We want to find, among 15 crystals that contain gallium, one with a band gap of 2.171 eV give or take 0.200 eV. Each candidate is calculated in turn using GPAW 26.7.0 with LDA. The structures used here were relaxed beforehand with PBEsol.

For every candidate the mean atomic mass is known in advance, as shown here.

| candidate | mean atomic mass (u) |
|---|---|
| RbGa4Tl3Te4Se4 (C222) | 112.74 |
| ScGaInN3 (Pm) | 45.25 |
| AlGaAg2O4 (Pc) | 47.06 |
| Sc2AlGaSe6 (R3) | 66.04 |
| GaP (zinc blende) | 50.35 |
| Sc2AlGa3PN5 (P3) | 35.59 |
| Ga2InN3 (P3m1) | 49.38 |
| AlGa2In3As6 (C2) | 80.03 |
| AlGaO3 (R32) | 28.94 |
| Sc3AlGaInN6 (Cm) | 35.87 |
| Ga4CdSnO8 (F-43m) | 45.57 |
| GaInN2 (R-3m) | 53.14 |
| AlGaIn2Sn8P4 (P-6m2) | 87.50 |
| Hf6Ga2Re (P-62m) | 155.18 |
| Al3GaO6 (R3) | 24.67 |

Previous results for crystals that contain gallium show band gap mostly decreasing as mean atomic mass increases, so the candidates are chosen with that in mind. We start with RbGa4Tl3Te4Se4, which gives 0.691 eV. We need to go up, so we try AlGa2In3As6, whose mean atomic mass of 80.03 u is lower. The calculation gives 0.000 eV. This did not go as the rule of thumb suggested: AlGa2In3As6 took us further from the target, so there is more to it than the mean atomic mass. We need to go up, so we try AlGaO3, whose mean atomic mass of 28.94 u is lower. The calculation gives 4.038 eV. Drawing a straight line through the two latest results, we expect the target near a mean atomic mass of 52.56 u. The closest remaining candidate is GaInN2 (53.14 u), which gives 0.351 eV. A linear estimate from the last two results points to a mean atomic mass of roughly 41.19 u. We take ScGaInN3, at 45.25 u the nearest one left, and obtain 0.480 eV. Since we fell short, the next choice is Sc2AlGa3PN5, with a lower mean atomic mass of 35.59 u. Its result is 2.247 eV. This is the crystal we were looking for, and the search ends here.